I want the biaxial strain in the (0001) plane that brings the maximum zone-centre phonon frequency without LO shift of AlTlSeS (R3m) to 331 cm⁻¹, within 1 cm⁻¹, and I find it through PET-OMat-S calculations in UPET. Calculations can be run at 0, +0.75, +1.5 and +2.25 %, but not at values in between or beyond these.

I start at +1.5 %, which gives 337 cm⁻¹. The value is above the target. With a single run I cannot tell which direction lowers it, so I try +0.75 % next and get 342 cm⁻¹. The straight line through the last two results crosses the target at about +2.40 %. At the nearest setting, +2.25 %, I get 331 cm⁻¹. This result is close enough to the target of 331 cm⁻¹, and I end the search after three runs.

The following table gives the complete sequence of runs, in the order I ran them.

| strain (%) | max. phonon at Γ, no LO shift (cm⁻¹) |
|---|---|
| 1.5 | 337 |
| 0.75 | 342 |
| 2.25 | 331 |